Task: determine the biaxial strain in the (0001) plane for which the maximum zone-centre phonon frequency without LO shift of LaHg2 (P6/mmm) equals 117 cm⁻¹ to within 1 cm⁻¹, using PBE calculations in the unnamed code. The available settings are -3, -2, -1 and 0 %. Runs cannot be performed anywhere else.

At 0 % the result is 109 cm⁻¹. Since the first run was already at an end of the range and came out too low, all remaining settings lie on one side. −1 % is next and gives 115 cm⁻¹.

Not far enough yet. Going on to −2 % gives 121 cm⁻¹. Between the neighbouring settings −2 % and −1 % the result passes 117 cm⁻¹, but neither comes within the tolerance. The best available is −1 %, giving 115 cm⁻¹. Drawing a straight line between the two results, the target would be reached at about −1.3 %.